# The biaxial strain in the (0001) plane at which MgI2 (CdI2 type) attains a chosen volume per atom

For MgI2 (CdI2 type), we searched for the biaxial strain in the (0001) plane that brings the volume per atom to 32.566 Å³, allowing a deviation of 0.070 Å³, using CHGNet 0.3.0+D3(BJ) as implemented in the chgnet package. Runs are available at -2, -1, 0, +1 and +2 % and at no other settings.

A first run at 0 % returns 33.160 Å³. The value so far is too high. Since stretching a crystal usually gives it more volume, the next run moved to -2 %, which gave 32.550 Å³. The result falls within the tolerance, so this setting is the one we keep.